Which of the crystals of space group R3 reaches a given formation energy

To find a crystal with a formation energy of −0.5238 eV/atom, within 0.0900 eV/atom, candidates from a set of 10 crystals of space group R3 are calculated one by one. The calculations use PBEsol in VASP. Earlier calculations give the mean nearest-neighbour distance for every candidate, as shown in the following table.

```
candidate	mean nearest-neighbour distance (Å)
MnNiBi2O6	2.01
Mg2VBO6	1.65
Fe4Si3Sn	2.33
FePt3Si4	2.40
LiTaNbHO6	1.76
HfFe2PbO6	2.01
Nb3AlPtW3	2.58
AlGa5N6	1.92
Fe4Si3Ge	2.28
Fe4Si3Pb	2.33
```

Within crystals of space group R3, previous results show a link between the two properties: a larger mean nearest-neighbour distance mostly means a higher formation energy. The next candidate is chosen with this in mind.

For the first candidate, HfFe2PbO6, the calculation gives −1.8948 eV/atom. To bring the result up, the search picks a crystal with a larger mean nearest-neighbour distance: Nb3AlPtW3 (2.58 Å). It gives −0.1666 eV/atom. A linear estimate from the last two results places the target near a mean nearest-neighbour distance of 2.46 Å. The closest remaining candidate is FePt3Si4, at 2.40 Å. It gives −0.4914 eV/atom. This crystal meets the target of −0.5238 eV/atom, which ends the search.